### Finding the biaxial strain in the (100) plane that brings LaMnSi2 (Cmcm) to a chosen volume per atom

We look for the biaxial strain in the (100) plane that brings the volume per atom of LaMnSi2 (Cmcm) to 17.889 Å³, within 0.030 Å³, using PET-OMat-S calculations in UPET 0.3.1. Only the settings -3, -2, -1 and 0 % are available for calculation.

Starting at 0 %, we get 18.560 Å³.

The current value is too high. It is known that stretching a crystal usually gives it more volume, so the search shifts to -1 % and finds 18.344 Å³.

A straight line through the last two runs reaches the target at about -3.1 %. The nearest available setting is -3 %, and it gives 17.895 Å³.

That meets the target of 17.889 Å³ within the tolerance, so no further runs are needed.